Goal: a mean nearest-neighbour distance of 2.7100 Å (within 0.0008 Å) for GeTe (single layer), to be reached by adjusting the biaxial strain in its plane. All runs used PBEsol in VASP. Only the settings -3, -1.5, 0, +1.5 and +3 % were available for runs.

Run 1 was made at 0 % and gave 2.6987 Å. Since the value was too low and one run gave no direction, the next run was placed at -1.5 %. Result: 2.7022 Å.

Still short of the target after a step in the right direction, so the setting was moved on to -3 %. Result: 2.7100 Å. That met the target within the tolerance. The search was closed after three runs.